# Searching crystals that contain oxygen for a wanted band gap

In this part we want to find which of 16 crystals that contain oxygen has a band gap of 1.68 eV, within 0.20 eV. The band gap is calculated for one candidate at a time with SCAN in VASP. We start from the formation energies of the candidates, which were calculated before:

```
candidate           formation energy (eV/atom)
SnSiO4 (F-43m)                         −2.1699
In2O3 (Pbcn)                           −1.8327
ZrAl2PbO6 (R32)                        −2.9006
ScIn3O6 (Pc)                           −2.3308
Cs2O (Pnnm)                            −1.1045
KScZr2O6 (Pmm2)                        −3.3835
HfO2 (Pca2_1)                          −3.9044
Ba2TiNbO6 (Fm-3m)                      −3.3112
ZrHfSiGeO8 (I-4m2)                     −3.1725
Ba2ZrHfO6 (Fm-3m)                      −3.7317
SnSiO4 (Pmmm)                          −2.1919
SrPb3O4 (Pm-3m)                        −1.5274
VAuO3 (R-3)                            −1.5356
TiGeO4 (Cmmm)                          −2.6372
CrIn6O12 (R-3)                         −1.7421
Ba2HfTiO6 (Fm-3m)                      −3.6253
```

Among crystals that contain oxygen, earlier results show that a smaller band gap is mostly found where the formation energy is higher. This guided our choice.

1. We started with Ba2ZrHfO6, which gives 3.89 eV.
2. Since this is too high, the next candidate should have a higher formation energy. We chose TiGeO4 (−2.6372 eV/atom) and got 1.67 eV.

This crystal fits the target of 1.68 eV, and the search ends after two runs.